**Finding the share of Zr replaced by Hf that gives ZrMn2 (P6_3/mmc) the wanted density**

At which share of Zr replaced by Hf does the density of ZrMn2 (P6_3/mmc) reach 11.43 g/cm³, within 0.20 g/cm³? Calculations with PET-OMat-S in UPET are used to find out. The accessible settings are limited to 0, 25, 75 and 100 %.

At 25 %, the starting point, the result is 8.65 g/cm³. A second point is needed, as the first is too low and says nothing about the trend. At 75 % the value is 10.46 g/cm³. The target has not yet been reached in this direction, so 100 %, further along, is tried next and gives 11.38 g/cm³. The search ends here, after three runs. The result is within the tolerance.

The runs described above are listed below in the order in which they were made.

\begin{tabular}{lr}
\hline
share replaced (\%) & density (g/cm³) \\
\hline
25 & 8.65 \\
75 & 10.46 \\
100 & 11.38 \\
\hline
\end{tabular}